In this section I try to find which of 11 crystals that contain lithium has an effective hole mass of 0.32 mₑ to within 0.03 mₑ, calculating the effective hole mass of one candidate after another with PBEsol in GPAW 26.7.0. The following table summarises the band gap of each candidate as known from earlier calculations.

| candidate | structure | band gap (eV) |
|---|---|---|
| KLi2Sb | Heusler | 1.46 |
| Li3NbTe4 | P-43m | 1.43 |
| BaLiBi | P-6m2 | 0.33 |
| Li4Sc2BiSbS8 | P-1 | 1.09 |
| Li2YBiS4 | C2/m | 1.90 |
| Li3Bi | Fm-3m | 0.41 |
| LiAlCd2Te4 | I-42m | 1.56 |
| LiAuH2S2 | Pm | 0.71 |
| NaLi2Sb | P6_3mc | 0.80 |
| Li2LuBiS4 | C2/m | 1.88 |
| Li6Sb2SeS5 | P1 | 1.94 |

Since earlier results for crystals that contain lithium show that a larger band gap generally comes with a larger effective hole mass, this was used as a guide in the search.

1. I started with Li2YBiS4, and its effective hole mass comes out as 0.89 mₑ.
2. Because the last result is too high, Li4Sc2BiSbS8 was taken next, as its band gap of 1.09 eV is smaller, and the calculation gives 0.48 mₑ.
3. Drawing a straight line through the last two results, the target would be reached at a band gap of about 0.77 eV, so the nearest remaining candidate, NaLi2Sb (0.80 eV), was calculated next and gives 0.38 mₑ.
4. From a linear estimate based on the last two results, the target lies at a band gap of about 0.63 eV. I therefore chose LiAuH2S2, the nearest remaining candidate with 0.71 eV, which gives 0.32 mₑ.

This value is sufficiently close to the target, so this crystal is the one the search was aiming for.